Matching a set band gap within crystals of space group P-3m1 that contain antimony

Using PBE in GPAW, the band gap is calculated candidate by candidate until one of the 10 crystals of space group P-3m1 that contain antimony comes within 0.1 eV of 0.9 eV.

Each candidate's formation energy comes from earlier calculations and is shown in the following table.

| candidate | formation energy (eV/atom) |
|---|---|
| BaMg2Sb2 | -0.783 |
| TiMnSb2 | -0.237 |
| Mg2CdSb2 | -0.203 |
| Cs3Sb2Br9 | -1.310 |
| Ag3Bi2SbS6 | -0.206 |
| Cs3Sb2I9 | -1.056 |
| Ge3SnSb4 | 0.137 |
| MnCrSb2 | 0.040 |
| Rb2Al2Sb2O7 | -2.118 |
| WMoSb2 | 0.439 |

The choice of candidates follows a pattern seen in earlier results for crystals of space group P-3m1 that contain antimony: a higher formation energy mostly comes with a smaller band gap.

Starting with MnCrSb2, the calculation gives 0.0 eV.

The result falls short of the target. Moving to a lower formation energy, the next candidate is BaMg2Sb2 (-0.783 eV/atom), which gives 0.9 eV.

This is the crystal that was looked for, so the search ends here.